Goal for Co3IrSi3Ge (R3): find the pressure that gives a lattice parameter c of 7.8922 Å, to within 0.0040 Å. Runs are done in VASP at the PBEsol level. Calculations are limited to 0, 2.5, 5, 7.5 and 10 GPa.

Beginning with 0 GPa, the value comes out at 7.9164 Å.

So far the value is too high. Known from physics: pressure usually shortens the lattice parameters. Next run uses 2.5 GPa and gives 7.8927 Å.

Target reached, and the search ends after two runs.